Finding a target maximum zone-centre phonon frequency without LO shift among crystals of space group P3m1

The goal here is to find, among 10 crystals of space group P3m1, one with a maximum zone-centre phonon frequency without LO shift of 601.01 cm⁻¹, within 20.00 cm⁻¹. Candidates were calculated one after another with PET-MAD-S 1.6 in UPET.

The table lists the bulk modulus of the candidates, as obtained in earlier calculations.

```
candidate   bulk modulus (GPa)
Ge5Pb3                    42.7
Ta2Nb2CN3                265.6
Zn6BeHgS8                 73.6
Cd3TeSeS                  46.2
Hg4Te2SeS                 42.1
TaW3CN3                  306.7
Mg5HgTe3S3                43.6
TaNb2VN4                 282.4
NbSi2C3                  204.3
Ga2CS                     92.8
```

Earlier results for crystals of space group P3m1 show that those with a higher bulk modulus mostly have a higher maximum zone-centre phonon frequency without LO shift. This guides the choice of the next candidate.

1. The first candidate is Ge5Pb3, whose maximum zone-centre phonon frequency without LO shift comes out at 260.32 cm⁻¹.
2. That is too low, so a crystal with a higher bulk modulus comes next: NbSi2C3, with a bulk modulus of 204.3 GPa. It gives 856.22 cm⁻¹.
3. That is too high, so a crystal with a lower bulk modulus comes next: Zn6BeHgS8, with a bulk modulus of 73.6 GPa. It gives 611.67 cm⁻¹.

So this is the crystal we were after, and no further candidates need checking.